Our target is an elastic constant C44 of 23.3 GPa, with a tolerance of 5.0 GPa. The candidates are 11 crystals of space group Pm-3m. We compute their elastic constants C44 one by one with PET-OMAD-S in UPET 0.3.1.

We already know the formation energy for every candidate from earlier calculations. They are collected in the following table.

| candidate | formation energy (eV/atom) |
|---|---|
| Sc3GaC | -0.7155 |
| Ti4C3N | -1.2282 |
| YGa3N4 | -0.3805 |
| HfIn3N4 | -0.2761 |
| Sc3GaSi | -0.1939 |
| YIn3N4 | -0.3303 |
| ZrHf3N4 | -1.9459 |
| Sc3PbC | -0.7581 |
| Sc3GaGe | -0.2122 |
| Ti3InN | -1.0074 |
| HfV3N4 | -1.3017 |

Earlier results for crystals of space group Pm-3m show a trend. Those with a higher formation energy mostly have a lower elastic constant C44. We use this to guide the choice.

First we take Ti4C3N. Its elastic constant C44 is 143.2 GPa. That value is too high. A higher formation energy should help, so we try Sc3GaSi (-0.1939 eV/atom). The result is 21.6 GPa. The tolerance is met. We have found the crystal after two runs.